We ask at which biaxial strain in the (001) plane the mean nearest-neighbour distance of VRuO4 (P2_1/c) reaches 1.915 Å, within 0.002 Å, and answer this with PBEsol calculations in VASP. Runs are available at -2, -1, 0, +1 and +2 % and at no other settings.

Our first calculation was done at 0 %. It yields 1.929 Å. The value so far is too high. Since stretching a crystal usually moves its atoms apart, the next run moved to −2 %, which gave 1.912 Å. Between −2 % and 0 % the result passes the target. A run at −1 %, within that range, gives 1.921 Å. The target of 1.915 Å is bracketed by the results for −2 % and −1 %, adjacent settings, but both miss the tolerance. The best available choice is −2 %, giving 1.912 Å. Drawing a straight line between the two results, the target would be reached at about −1.7 %.